**ZnTe (wurtzite): adjusting biaxial strain in the (0001) plane to obtain a required volume per atom**

The volume per atom of ZnTe (wurtzite) is to be brought to 28.381 Å³, within 0.040 Å³, by adjusting the biaxial strain in the (0001) plane. All runs use PBE+D3(BJ) in ABINIT. Results can be obtained at -0.5, 0, +0.5 and +1 %. Intermediate or additional settings are not available.

Starting at 0 %, the value obtained is 28.243 Å³.

At this stage the result is too low. It is known that stretching a crystal usually gives it more volume. The search therefore moves to +0.5 %, where the value is 28.459 Å³. The search ends without a suitable setting. Settings 0 % and +0.5 % are adjacent and bracket the target of 28.381 Å³, but both results fall outside the tolerance. Of the two, +0.5 % comes closest, at 28.459 Å³. A straight line between them would meet the target near +0.32 %.